**Identifying a crystal with a specified minimum direct gap among crystals of three elements**

This section searches 13 crystals of three elements for a minimum direct gap of 3.256 eV, with a tolerance of 0.200 eV. The minimum direct gap of each candidate is computed in turn with VASP at the LAK level. The geometries were taken from earlier relaxations with r2SCAN.

Each candidate is listed below with its known mean atomic mass.

```
candidate  structure  mean atomic mass (u)
Mg2ZnO3       P6_3mc                 27.00
Si6Ge5C           Cm                 45.31
SnSe2O6         Pa-3                 41.41
Al4Sb3As        Amm2                 68.52
ScGaN2          P3m1                 35.67
ZrSiO4        P2_1/c                 30.55
SnSiO4       P-42_1m                 35.13
TaVO5         P2_1/m                 44.56
KTcSe4        I4_1/a                 75.33
YTaO4           P2_1                 55.64
ZrHfO4      P2_12_12                 55.62
Cd2TeSe         P3m1                107.85
Al4GeO8         C2/m                 23.73
```

The choice was guided by earlier results for crystals of three elements, in which a higher mean atomic mass mostly comes with a smaller minimum direct gap. Starting with KTcSe4, the calculated minimum direct gap is 0.307 eV. The value is below the target, and ZrSiO4, with a lower mean atomic mass of 30.55 u, is tried next. It gives 3.322 eV. The result matches the target of 3.256 eV, so this is the crystal sought. The search took two runs.